For TaNbN2 (P3m1), the volume per atom depends on the pressure. The search seeks a volume per atom of 13.215 Å³, within 0.030 Å³. The calculations use UPET with PET-OMat-S. The possible settings are 0, 2.5, 5 and 10 GPa. Values between them were not calculated.

The search starts at 0 GPa. This gives 13.363 Å³.

So far the value was too high. The search moved to 5 GPa because pressure lowers the volume per atom. This run gave 13.060 Å³.

The last two runs define a straight line. It meets the target at about 2.4 GPa. The next run is at 2.5 GPa, the nearest setting. The result is 13.208 Å³.

At 2.5 GPa, the result of 13.208 Å³ meets the target of 13.215 Å³. The search ends after three runs.